# The shear modulus of crystals that contain tin and the search for a target value

Among 13 crystals that contain tin, one with a shear modulus of 10 GPa, within 1 GPa, is sought. Candidates are calculated one at a time with PET-MAD-S 1.6+D3(BJ) in UPET.

The following values of volume per atom for the candidates come from earlier calculations.

```
candidate            structure  volume per atom (Å³)
Sn3N4                   P6_3/m                 16.60
Sn4Te3SeS4                P3m1                 26.87
Pt2SnSe4S2                  C2                 22.39
CsSnCl3       cubic perovskite                 33.94
Zr3SnSe6S2                  Pm                 25.10
PtSnSe2S2                 C2/m                 22.94
Zr2TiSnN4Cl4              Fmm2                 19.24
Sn3Se2S4                  P3m1                 23.89
ZrHf3Sn4S16               P2/m                 23.00
Sn3Se4S2                    R3                 24.98
Si3GeSn2N8                  Pm                 12.35
Ge2SnSe3S3                P31m                 22.32
GeSnTe4                    I-4                 34.98
```

Earlier results for crystals that contain tin link volume per atom and shear modulus: where the volume per atom is larger, the shear modulus is mostly lower. This rule guides the search.

1. The first calculation, for Sn3Se4S2, gives 20 GPa.
2. That is too high, so a crystal with a larger volume per atom comes next: Sn4Te3SeS4, with 26.87 Å³. It gives 15 GPa.
3. Too high, so the search moves to a larger volume per atom. CsSnCl3, at 33.94 Å³, gives 10 GPa.

This crystal is the one that was looked for, so the search ends here.